Finding the biaxial strain in the (001) plane that gives GeSnO4 (Cmmm) a target band gap

The question addressed here is what biaxial strain in the (001) plane gives GeSnO4 (Cmmm) a band gap of 0.753 eV, to within 0.020 eV. Each step is a calculation with PBEsol, carried out in VASP. The available settings are limited to -2, -1, 0, +1 and +2 %.

Starting at +1 %, the value obtained is 0.832 eV. Too high so far. To establish the direction, a second point is taken at -1 %, which yields 1.037 eV. On a straight-line estimate the target falls at about +1.8 %, so the next run is at the nearest setting, +2 %. It gives 0.748 eV. The result falls within the tolerance, which completes the search.